9 crystals that contain indium are candidates. Target density: 10.970 g/cm³, within 0.200 g/cm³. Each is calculated in turn with LDA in GPAW 26.7.0.

The candidates, with mean atomic mass as already known:

| candidate | structure | mean atomic mass (u) |
|---|---|---|
| InCu3 | P-3m1 | 76.4 |
| InAuS2 | P3m1 | 94.0 |
| Al5Ga2In3As10 | Pm | 68.4 |
| In4SbAs2P | Pm | 95.2 |
| InPd | CsCl type | 110.6 |
| Ga2In2As3P | Pm | 78.1 |
| InAuPd2 | Heusler | 131.2 |
| Ga3In2AuAs6 | P3m1 | 90.4 |
| Lu3InN | Pm-3m | 130.7 |

Among crystals that contain indium, a higher mean atomic mass has mostly gone with a higher density in earlier results. The choice follows this.

1. Start with Al5Ga2In3As10. Its density is 4.792 g/cm³.
2. The result is too low, so InPd follows, its mean atomic mass higher at 110.6 u. Result 11.057 g/cm³.

This crystal lies within tolerance of the target, and the search is complete.